Picking one of the crystals that contain oxygen by its density

The goal is a density of 6.154 g/cm³, within 0.100 g/cm³. The candidates are 11 crystals that contain oxygen. We calculate them one after the other with PBEsol+D3, using SIESTA 5.4.2.

Each candidate has a known mean atomic mass. You find it in the following table.

| candidate | mean atomic mass (u) |
|---|---|
| Ag2CO3 (P6_3/mmc) | 46 |
| CsO (P-62m) | 74 |
| Cd2SnO4 (Pbam) | 58 |
| K3AuO (Pm-3m) | 66 |
| BPO4 (I-4) | 18 |
| AlGaAg2O4 (P-6m2) | 47 |
| Ca2ZnCl2O2 (I4/mmm) | 35 |
| LiIO4 (I4_1/a) | 33 |
| ZnCdSn2O6 (R3) | 51 |
| ZnO (wurtzite) | 41 |
| LaB2BrO4 (P-1) | 38 |

For crystals that contain oxygen, earlier results show that a higher mean atomic mass mostly goes with a higher density. We use this to pick the next candidate.

The first candidate is LiIO4. The calculation gives 4.648 g/cm³. The value is below the target. So the next crystal should have a higher mean atomic mass. ZnCdSn2O6 has 51 u, and it gives 7.069 g/cm³. From the last two points, a straight line suggests a mean atomic mass near 44 u. We take Ag2CO3, which has 46 u. The result is 5.790 g/cm³. A straight line through the last two results reaches the target at a mean atomic mass of about 47 u. The nearest remaining candidate is AlGaAg2O4, with 47 u. We get 6.868 g/cm³. The search ends here without a match. From the results so far and the search rule, the wanted crystal should have a mean atomic mass between 46 u and 47 u. No untried candidate lies in that range. The closest result was for Ag2CO3, with 5.790 g/cm³.